# Screening crystals of two elements for a target band gap

Calculations with RPBE in Elk 10.4.9 are used to identify which of 12 crystals of two elements has a band gap of 2.601 eV, within 0.100 eV. The candidates are treated one at a time. The crystal structures used here had previously been relaxed with PBE.

Prior to the search, the mean atomic mass of each candidate is known. These values are given below.

```
candidate     structure  mean atomic mass (u)
BAs         zinc blende                  42.9
InCd               R-3m                 113.6
Na2S       antifluorite                  26.0
GaP         zinc blende                  50.3
NiPb2              Pnnm                 157.7
Li2S       antifluorite                  15.3
LaSm               R-3m                 144.6
CuPd          CsCl type                  85.0
Rb2S       antifluorite                  67.7
AlSb        zinc blende                  74.4
K2S        antifluorite                  36.8
Cs2S       antifluorite                  99.3
```

Earlier results for crystals of two elements show that those with a higher mean atomic mass mostly have a smaller band gap. This guides the choice of candidates.

The first candidate is Rb2S, whose band gap comes out as 2.207 eV.

This is too low, so a crystal with a lower mean atomic mass is taken next: GaP, whose mean atomic mass is 50.3 u. It gives 1.687 eV.

The result for GaP does not follow the rule of thumb, as it moved away from the target. The mean atomic mass is therefore not all that matters, and the search is continued. As the value falls short of the target, the next candidate is chosen with a lower mean atomic mass. This is Li2S (15.3 u), which yields 3.549 eV.

A straight line through the last two results puts the target at a mean atomic mass of about 33.1 u. K2S comes nearest among those left, at 36.8 u. It gives 2.574 eV.

The result matches the target of 2.601 eV, so this is the crystal that was looked for.